**Finding the biaxial strain in the (10-10) plane at which AlIn4P5 (R3m) reaches a given volume per atom**

For AlIn4P5 (R3m), a volume per atom of 25.7 Å³ is wanted, with a tolerance of 0.1 Å³. The biaxial strain in the (10-10) plane is changed from run to run, and the volume per atom is calculated each time with PET-OMat-S in UPET. Calculations can be run only at the following settings: -2.4, -1.2, 0, +1.2 and +2.4 %.

First, the calculation is run at 0 %, giving 25.2 Å³. The result obtained so far is too low. This can be corrected by using the fact that stretching a crystal usually gives it more volume. On that basis +2.4 % is chosen, giving 26.1 Å³.

By a linear estimate through the last two points, about +1.3 % would be needed. The run is therefore made at +1.2 %, the nearest available setting, and gives 25.6 Å³. The target is therefore met within the tolerance, and the search ends here after three runs.